Sequential HSE06+D3(BJ) calculations in VASP 6.6.1 are used to identify, among 11 films that contain indium, a crystal with an ionisation energy of 5.205 eV within 0.040 eV. The calculations used structures relaxed at the r2SCAN level.

Earlier calculations give the band gap of each candidate:

| candidate | crystal structure | film | band gap (eV) |
|---|---|---|---|
| In3AsPN(010) | Cm | 8.1 Å | 1.6 |
| InGaZnO4(11-20) | R3m | 8.3 Å | 3.0 |
| AlIn2SbAs2(100) | Imm2 | 4.4 Å | 2.1 |
| In3Sb2As(100) | I-4m2 | 4.5 Å | 1.5 |
| Al2InSb2As(010) | Cm | 8.7 Å | 1.6 |
| Ga2InSbAs2(11-20) | P3m1 | 6.4 Å | 0.9 |
| GaIn2SbAs2(010) | Imm2 | 12.9 Å | 1.1 |
| In2SbP(11-20) | P3m1 | 6.7 Å | 1.3 |
| InAs(110) | zinc blende | 12.9 Å | 1.2 |
| Al2GaIn2P5(11-20) | R3m | 4.0 Å | 2.8 |
| Ga3In2As4P(11-20) | R3m | 8.2 Å | 1.8 |

Among films that contain indium, previous calculations indicate that those with a larger band gap mostly have a higher ionisation energy, which is used to select the next candidate. Starting with In3AsPN(010), the ionisation energy is 5.613 eV. Since the result is too high, the next candidate has a smaller band gap. GaIn2SbAs2(010), with 1.1 eV, gives 4.915 eV. From a linear fit to the last two results, the target corresponds to a band gap near 1.3 eV. In2SbP(11-20), at 1.3 eV, is calculated next: 5.407 eV. A linear estimate in band gap gives about 1.2 eV. The best match left is InAs(110) (1.2 eV), with 5.231 eV. With this result, the crystal matching the target of 5.205 eV is found.